Which share of P replaced by N gives Ga5As2P3 (R3m) a lattice parameter c of 16.391 Å, within 0.070 Å, is the question here, and calculations with PBE in VASP 6.6.1 settle it. We restrict the runs to 0, 33.3, 66.7, 83.3 and 100 %, and no intermediate settings are computed.

We begin at 33.3 % and obtain 15.812 Å. We need a second point to find the direction, as the result is too low. At 66.7 %, the calculation yields 15.448 Å. The last step goes the wrong way, so the next run lies on the other side, at 0 %, and gives 16.346 Å. This meets the target of 16.391 Å within the tolerance, so no further runs are needed.